# Finding the biaxial strain in the (010) plane at which Ge2SeS (Pmn2_1) reaches a target minimum direct gap

For Ge2SeS (Pmn2_1), we look for the biaxial strain in the (010) plane that gives a minimum direct gap of 0.776 eV within 0.020 eV. Each run is a calculation with rev-vdW-DF2 in VASP 6.6.1. Only the settings -1.5, 0, +1.5 and +3 % can be used in the calculations.

At 0 %, the calculation yields 1.018 eV. This lies above the target. A second run at +1.5 % is needed to establish the direction, and it gives 1.145 eV. The last step went in the wrong direction, so the next run is made on the other side, at −1.5 %. It gives 0.776 eV. The result falls within the tolerance, and the search stops after three runs.